Searching among crystals of space group C222 for a prescribed formation energy

Using PBEsol in GPAW, we calculate the formation energy of 12 crystals of space group C222 in sequence until one reaches -0.38 eV/atom within 0.09 eV/atom.

Earlier calculations give the mean nearest-neighbour distance of each candidate:

| candidate | mean nearest-neighbour distance (Å) |
|---|---|
| Al2InAs3 | 2.49 |
| Sn2CO6 | 1.63 |
| Ti2GeO6 | 1.78 |
| CoNiSn8 | 2.67 |
| Al4Pt2W3 | 2.64 |
| Si2GeO6 | 1.64 |
| Zn5TeSeS3 | 2.38 |
| TiSn2O6 | 1.86 |
| ZrGe2O6 | 1.78 |
| Ti3MoSi8 | 2.51 |
| SrCa3Si8 | 2.57 |
| CdAuSn8 | 2.88 |

Prior data on crystals of space group C222 link a larger mean nearest-neighbour distance with a higher formation energy in most cases. This relation directs the search.

Starting with Si2GeO6, we obtain a formation energy of -2.35 eV/atom. To raise the result, the search moves to a larger mean nearest-neighbour distance with Al4Pt2W3 (2.64 Å), which gives -0.08 eV/atom. From a straight line through the latest two points, the target corresponds to a mean nearest-neighbour distance of about 2.51 Å. We calculate Ti3MoSi8 (2.51 Å), the closest match, and obtain -0.64 eV/atom. Drawing a straight line through the last two results suggests a mean nearest-neighbour distance near 2.57 Å. The nearest remaining candidate is SrCa3Si8 (2.57 Å), giving -0.41 eV/atom. The search concludes with this crystal, which matches the target.